**Searching crystals that contain phosphorus for a chosen bulk modulus**

Which of 10 crystals that contain phosphorus has a bulk modulus of 79.28 GPa, within 3.00 GPa? We calculate the bulk modulus one candidate at a time with PBEsol in VASP. For each candidate, the table gives the volume per atom known from earlier calculations.

<table>
<tr><th>candidate</th><th>structure</th><th>volume per atom (Å³)</th></tr>
<tr><td>K4BeP2</td><td>R-3m</td><td>31.35</td></tr>
<tr><td>Y3InP4</td><td>Pm-3m</td><td>21.94</td></tr>
<tr><td>AlGaBP3</td><td>P3m1</td><td>17.30</td></tr>
<tr><td>Al5As2P3</td><td>Imm2</td><td>21.40</td></tr>
<tr><td>K2Na2PCl</td><td>Pmn2_1</td><td>28.16</td></tr>
<tr><td>In4SbAs2P</td><td>R3m</td><td>29.05</td></tr>
<tr><td>GaIn2As2P</td><td>I-4m2</td><td>25.38</td></tr>
<tr><td>Na3PSe4</td><td>P-42_1c</td><td>23.66</td></tr>
<tr><td>OsAsP</td><td>P2_12_12</td><td>15.76</td></tr>
<tr><td>In3SbAsP</td><td>Cm</td><td>29.21</td></tr>
</table>

Among crystals that contain phosphorus, a larger volume per atom mostly goes with a lower bulk modulus, according to earlier results. This guides our choice of candidates. The search begins with AlGaBP3 and obtains 99.11 GPa. Since the value is too high, we choose Al5As2P3, with a larger volume per atom of 21.40 Å³, and obtain 80.01 GPa. That matches the target 79.28 GPa within the tolerance, and the search stops at this crystal after two runs.